## How to pick, from point defects in crystals that contain indium, a crystal with a chosen change in volume per atom

Here we search 13 point defects in crystals that contain indium for one with a change in volume per atom of 1.04 %, with a tolerance of 0.20 %. Each step is a GFN1-xTB calculation in tblite for a single candidate. Before we start, it helps to look at the distance to the site's neighbours of each candidate, which is known from earlier calculations.

```
candidate,crystal structure,defect,mean distance to neighbours (Å)
AlGa4In3P8,Pm,"Zn-doped, cell of 32 atoms",2.502
AlGaIn2As4,P3m1,"Zn-doped, cell of 32 atoms",2.512
GaInP2,R3m,"S-doped, cell of 28 atoms",2.544
Al2InAsP2,P3m1,25% Se,2.587
GaIn6P7,R3m,16.7% Ge,2.433
Al5InP6,P3m1,16.7% C,2.227
In2AsP,P-4m2,"Se-doped, cell of 24 atoms",2.695
Al2In3AsP4,Cm,"Hg-doped, cell of 30 atoms",2.614
Al2In5P7,R3m,"Hg-doped, cell of 42 atoms",2.668
Ga5In2As2P5,R3m,25% Se,2.553
Al2In5AsP6,Imm2,"Hg-doped, cell of 28 atoms",2.642
Al2Ga3InP6,P3m1,11.1% Si,2.282
GaInAsP,R3m,"O-doped, cell of 32 atoms",2.300
```

For point defects in crystals that contain indium, earlier results suggest that a larger distance to the site's neighbours usually goes with a larger change in volume per atom. This helps us decide which candidate to try.

We start with O-doped GaInAsP. The calculation gives −2.55 %. Too low. The next candidate should have a larger distance to the site's neighbours, so we take Zn-doped AlGaIn2As4, at 2.512 Å, and get 0.54 %. A linear estimate from the last two results suggests a distance to the site's neighbours of about 2.546 Å. Among the crystals still left, S-doped GaInP2 is nearest, at 2.544 Å. Its result is 1.10 %. This lies within the tolerance, so the search ends with this crystal.